We determine the biaxial strain in the (0001) plane at which the volume per atom of Zr3Mo3Bi2 (R32) reaches 18.911 Å³ within 0.030 Å³, using PET-MAD-S 1.6 calculations in UPET 0.3.1. Calculations are available only at the following settings: -3, -2, -1 and 0 %.

The first run, at 0 %, gives 19.585 Å³.

The current value is too high. Since stretching a crystal usually gives it more volume, the next run uses -1 % and gives 19.369 Å³.

A straight line through the last two runs reaches the target at about -3.1 %. The nearest available setting, -3 %, gives 18.919 Å³.

This meets the target of 18.911 Å³ within tolerance, and the search stops.

All runs described above are listed below in the order performed.

| strain (%) | volume per atom (Å³) |
|---|---|
| 0 | 19.585 |
| -1 | 19.369 |
| -3 | 18.919 |